**Mg5TeSe4 (I4/m): the share of Se replaced by S needed for a wanted volume per atom**

The aim is to find the share of Se replaced by S at which Mg5TeSe4 (I4/m) has a volume per atom of 19.05 Å³, to within 0.10 Å³. I use PBEsol in VASP. I can run calculations only at the following settings: 0, 25, 50, 75 and 100 %.

I start at 0 % and obtain 21.34 Å³. My first run used the setting at one end of the range, and its result came out too high. That leaves only settings on one side, so I ran 25 % next, which gives 20.78 Å³. The value moved the right way but stopped short, so I try 75 %, further along. It gives 19.65 Å³. Right direction, but too short a step. I continue to 100 % and get 19.08 Å³. It matches the target of 19.05 Å³ within the tolerance. Search complete.